Matching a required Fermi velocity within crystals of space group P-4m2

Among 15 crystals of space group P-4m2, a crystal with a Fermi velocity of 6.9 ×10⁵ m/s (tolerance 0.2 ×10⁵ m/s) is sought. Candidates are calculated one after the other with PBE using Quantum ESPRESSO. The geometries used here had been relaxed with PBEsol. The candidates are listed below together with their known mean atomic mass.

```
candidate  mean atomic mass (u)
Ni2BrN                     52.8
MoSiC2                     37.0
WSiC2                      59.0
InAuSb2                   138.8
Ni2NCl                     41.7
CdCuO2                     52.0
GaSbAs2                    85.3
Mn2NCl                     39.8
Ni2NF                      37.6
CuAsTe2                    98.4
TiVC2                      30.7
InNiSb2                   104.3
CdCoO2                     50.8
Ni2HN                      33.1
HfTaC2                     95.9
```

Among crystals of space group P-4m2, those with a higher mean atomic mass have mostly been found to have a higher Fermi velocity as well. The choice is guided accordingly.

The first candidate is Mn2NCl, and its Fermi velocity comes out as 2.3 ×10⁵ m/s. As the value lies below the target, InAuSb2 is selected, having a higher mean atomic mass of 138.8 u. It gives 6.9 ×10⁵ m/s. This crystal is accordingly taken as the one that was looked for, and no further crystals are examined.